Sought: a crystal among 9 crystals of three elements whose minimum direct gap is 0.9 eV, within 0.1 eV. The minimum direct gap is obtained with PBE in SIESTA 5.4.2, for one candidate at a time. The crystal structures had been relaxed with LDA before these calculations.

Below, the mean atomic mass, already known for every candidate, is listed.

```
candidate         mean atomic mass (u)
Mg3Zn2O5 (C2/m)                     28
MgZn2O3 (Cm)                        34
CsPbBr3 (I4/mcm)                   116
HfSi5N8 (Pm)                        31
LuScO3 (P3m1)                       54
In5As4P (I-4)                       90
ZnCdTe2 (R3m)                      108
Ga3AlAs4 (Cm)                       67
MgCdTe2 (P3m1)                      98
```

Earlier results for crystals of three elements show that those with a higher mean atomic mass mostly have a smaller minimum direct gap. This was used to guide the choice of candidates. The search begins with Mg3Zn2O5, which gives 3.2 eV. With the result too high, In5As4P is taken next, as its mean atomic mass of 90 u is higher. It gives 0.2 eV. The straight line through the two latest results indicates a mean atomic mass of about 76 u. Among those left, Ga3AlAs4, at 67 u, is nearest. It yields 0.9 eV. The target of 0.9 eV is matched within the tolerance by this crystal, and the search was closed after three runs.